Among 13 films with (11-20) faces, I'm looking for one whose surface energy comes to 0.778 J/m², within 0.100 J/m². Method: PBEsol in Quantum ESPRESSO 7.5, one candidate per run. We already have the mean nearest-neighbour distance for all candidates from earlier calculations:

| candidate | crystal structure | film | mean nearest-neighbour distance (Å) |
|---|---|---|---|
| Nb2CN(11-20) | R-3m | 9.4 Å | 2.103 |
| MgZn2O3(11-20) | P3m1 | 6.5 Å | 1.901 |
| TaNbCN(11-20) | R3m | 4.7 Å | 2.129 |
| Pb2SeS(11-20) | R-3m | 10.6 Å | 2.854 |
| Fe2AsI(11-20) | P-6m2 | 7.5 Å | 2.407 |
| TaAgO3(11-20) | R-3c | 10.9 Å | 1.988 |
| ZnHgSe2(11-20) | P3m1 | 6.2 Å | 2.451 |
| LaGaO3(11-20) | R-3c | 5.5 Å | 2.001 |
| ZnPbPN(11-20) | P3m1 | 5.7 Å | 2.102 |
| CdO(11-20) | wurtzite | 7.3 Å | 2.133 |
| Hg3Te2S(11-20) | P3m1 | 4.5 Å | 2.614 |
| NiS(11-20) | NiAs type | 5.1 Å | 2.215 |
| CdGeO3(11-20) | R-3c | 7.9 Å | 1.932 |

The choice leans on earlier results for films with (11-20) faces, where a larger mean nearest-neighbour distance has mostly meant a lower surface energy.

First candidate: Fe2AsI(11-20). Its surface energy comes out at 0.544 J/m². That's too low, so next is a crystal with a smaller mean nearest-neighbour distance: NiS(11-20), at 2.215 Å. It gives 0.664 J/m². A linear estimate from the two most recent results suggests a mean nearest-neighbour distance of approximately 2.033 Å. The nearest remaining candidate is LaGaO3(11-20), with 2.001 Å, which yields 0.983 J/m². A straight line through the last two results puts the target at a mean nearest-neighbour distance of about 2.139 Å. Among the remaining candidates, CdO(11-20) comes nearest, at 2.133 Å. It gives 0.840 J/m². That matches the target of 0.778 J/m², and the search is done after four runs.